### Finding the share of Zn replaced by Cd that gives HgZnTe2 (Cm) a chosen lattice parameter a

For HgZnTe2 (Cm), the question is which share of Zn replaced by Cd brings the lattice parameter a to 7.836 Å, within 0.010 Å. Runs with Stillinger-Weber in LAMMPS 22 Jul 2025 settle it. For this question the available settings are 0, 33.3, 66.7 and 100 %, and the answer must be drawn from among them.

A first calculation at 33.3 % yields 7.766 Å. The result falls short of the target. One run cannot show the direction, so we try 100 % as well and obtain 7.923 Å. The last two runs, joined by a straight line, point to roughly 63 %. At 66.7 %, the nearest available setting, the result is 7.843 Å. This lies within the tolerance of the target, so the search ends after three runs.